This part of the work searches over biaxial strain in the (100) plane for BaTiO3 (Amm2) until its strain normal to the plane matches -0.9 % to within 0.2 %, using SevenNet-l3i5 calculations in SevenNet. For now, the set of settings we can run is limited to -2.4, -1.2, +1.2 and +2.4 %.

The first run, at +2.4 %, gives -1.7 %. Our current value is too low, and a crystal that is stretched in a plane usually gets thinner across it. That tells us which side to search, so the next setting was -1.2 %, giving 0.9 %.

The linear estimate from the two most recent runs is about +1.3 %, so we went to the nearest available setting, +1.2 %. That gives -0.9 %. That is within the tolerance, so the search ends here after three runs.